# The band gap of crystals that contain sulfur and a search for a set value

Goal: a band gap of 4.208 eV, within 0.060 eV, among 11 crystals that contain sulfur. Candidates are calculated singly with GLLB-SC in GPAW. Before these calculations, all structures were relaxed with a different method, r2SCAN. For all candidates, the mean atomic mass is known in advance:

```
candidate  structure  mean atomic mass (u)
Zn4TeSe2S       Pmm2                    72
ZnCd5S6           Cm                    68
BaAg2SnS4       I222                    75
MgCdS2          R-3m                    50
Cd5SeS4           Cm                    77
CdZnS2            Cm                    60
MgZnS2           R3m                    38
CdZnS2           R3m                    60
Cd5HgSeS5         Cm                    83
Zn6Se5S           Cm                    68
NaSbS2          C2/m                    52
```

Earlier results for crystals that contain sulfur show that those with a higher mean atomic mass mostly have a smaller band gap. This guides the choice of the next candidate.

Starting with Zn6Se5S, the band gap comes out as 2.448 eV. The value falls short of the target. A crystal with a lower mean atomic mass is next, MgZnS2 with 38 u, and it gives 4.209 eV. That meets the tolerance. The search ends here after two runs.